### Protocol: the share of Pt replaced by Pd needed for a target formation energy of Pt4Si3Ge (Pm)

I want to find the share of Pt replaced by Pd at which Pt4Si3Ge (Pm) has a formation energy of −0.541 eV/atom, within 0.005 eV/atom. For this, I run PBE calculations in VASP 6.6.1. The protocol allows runs at 0, 25, 50, 75 and 100 % and at no other settings.

Run 1 is at 50 %. It gives −0.569 eV/atom.

The result falls short of the target. To see which way to move, I make a second run at 25 %, which gives −0.589 eV/atom.

Drawing a straight line through the last two runs puts the target at roughly 85 %. I take 75 %, the nearest available, and get −0.542 eV/atom.

With this the target is met, and I close the search after three runs.

All runs described so far are summarized below in the order in which I carried them out.

| share replaced (%) | formation energy (eV/atom) |
|---|---|
| 50 | −0.569 |
| 25 | −0.589 |
| 75 | −0.542 |